Choosing among zinc vacancies to match a set defect formation energy

The aim is to find a crystal among 10 zinc vacancies whose defect formation energy is 4.44 eV, accurate to 0.10 eV. Candidates are run one at a time with MACE-MPA-0 in MACE. The table below lists the outward shift of the neighbours for each candidate, taken from earlier calculations.

```
candidate  crystal structure                                                                 defect  mean outward shift of neighbours (Å)
ZnIn2S4                    –                                    Zn vacancy, sheet, cell of 27 atoms                                 0.746
ZnAg3               P6_3/mmc                                           Zn vacancy, cell of 23 atoms                                -0.011
MgZn4SeS4                R3m                             Zn vacancy (site 4 of 4), cell of 29 atoms                                 0.040
LiZn3               P6_3/mmc                                           Zn vacancy, cell of 23 atoms                                -0.026
MgZn3O4                 Amm2                             Zn vacancy (site 2 of 2), cell of 31 atoms                                 0.193
Zn4CdSe4S                R3m                             Zn vacancy (site 2 of 4), cell of 29 atoms                                -0.095
Zn4HgTe5                 R3m                             Zn vacancy (site 4 of 4), cell of 29 atoms                                -0.073
MgZnS2                 P-4m2  Zn vacancy, +1.5% biaxial strain in the (001) plane, cell of 31 atoms                                 0.026
Zn4SiGeO8                I-4                                           Zn vacancy, cell of 27 atoms                                 0.087
TiVZn6                P4/mmm              Zn vacancy (next to 2 Ti, 2 V and 8 Zn), cell of 31 atoms                                -0.016
```

The choice is guided by earlier results for zinc vacancies, in which candidates with a larger outward shift of the neighbours mostly have a higher defect formation energy.

Starting with the Zn vacancy in Zn4HgTe5, the result is 1.85 eV. This is below the target, so we move to a crystal with a larger outward shift of the neighbours, namely the Zn vacancy in MgZn3O4 (0.193 Å), which gives 4.47 eV. That makes this the crystal we were after, and the search is complete.